### Finding the strain along [001] under uniaxial stress that gives NiPtMo (Imm2) a chosen uniaxial stress

We look for the strain along [001] under uniaxial stress at which the uniaxial stress of NiPtMo (Imm2) reaches 3.06 GPa within 0.70 GPa, and answer this with PBEsol calculations in VASP. Only the settings -2, -1, +1 and +2 % are open to calculation.

The search begins at -1 %, where the result is -3.50 GPa.

So far the result is too low, and more stretching needs more tensile stress. The search therefore continues with +2 % and obtains 6.12 GPa.

A linear estimate from the last two runs places the target near +1.0 %. We run at +1 %, the closest setting available, and obtain 3.22 GPa.

The result meets the target within the tolerance, and the search stops after three runs.